Our goal was a volume per atom of 15.5 Å³, within 0.1 Å³, for MoSi2 (P6_222). The question was which share of Si replaced by Ge gave this, and we found out by calculation with MACE-MPA-0 in MACE 0.3.16. We restricted ourselves to 0, 33.3, 50, 83.3 and 100 %, because no calculations could be carried out at any other setting.

Our first run was at 33.3 %. It gave 14.1 Å³. The result was too low. With only one point we could not know which way to go, so a second run at 0 % followed. It gave 13.5 Å³. The change went against us, so we tried 83.3 % on the opposite side. It gave 15.1 Å³. Still short of the target, we kept going in the same direction to 100 %. The result was 15.4 Å³. This was within the tolerance, so the search stopped here.